**Finding the pressure that gives W (bcc) a target density**

The question is which pressure brings the density of W (bcc) to 19.06 g/cm³ within 0.02 g/cm³. I calculate this with SevenNet-l3i5 in SevenNet 0.13.0. Only the settings 0, 2, 4 and 6 GPa can be calculated here.

I start at 6 GPa, which gives 19.17 g/cm³.

So far the result is too high, and pressure raises the density. I therefore tried 4 GPa next and got 19.05 g/cm³.

That is close enough to the target of 19.06 g/cm³, and the search ends here.

An interpolation between runs puts exactly 19.06 g/cm³ at about 4.17 GPa.